### Finding a target refractive index among crystals that contain nitrogen

Among 10 crystals that contain nitrogen, one with a refractive index of 2.300, within 0.040, was sought. Each candidate was calculated in turn with PBE in the unnamed plane-wave code. The band gap of each candidate was known from earlier calculations and is listed below.

| candidate | structure | band gap (eV) |
|---|---|---|
| AlN | P6_3/mmc | 3.25 |
| AlB5N6 | P31m | 5.17 |
| Mg2SiSnN4 | I-4 | 2.02 |
| BN | wurtzite | 5.23 |
| Sc4InN5 | R-3m | 0.50 |
| Sc3BN4 | Cmc2_1 | 0.82 |
| Sr2SiN2Cl2 | C2/m | 2.65 |
| Sc4In3N7 | C2/m | 1.43 |
| AlN | NiAs type | 4.74 |
| YScInN3 | Imm2 | 1.20 |

The choice of the next candidate was guided by earlier results for crystals that contain nitrogen: in these, a larger band gap was mostly found together with a lower refractive index.

Sc4InN5 was taken as the first candidate. Its refractive index was 3.202. The value exceeded the target, so the search moved to a larger band gap, taking AlN (P6_3/mmc) (3.25 eV). It gave 2.162. A linear estimate from the last two results placed the target near a band gap of 2.89 eV. The closest remaining candidate was Sr2SiN2Cl2, at 2.65 eV, which gave 1.882. Contrary to the rule of thumb, Sr2SiN2Cl2 took the value further from the target. The band gap alone did not decide the outcome, and the search went on. To raise the value, a smaller band gap was needed. YScInN3, with a band gap of 1.20 eV, came next and gave 3.094. A straight line through the last two results put the target at a band gap of about 2.15 eV. Of the crystals left, Mg2SiSnN4 came nearest (2.02 eV), and it gave 2.301. This was the crystal that had been looked for, and the search ended after five runs.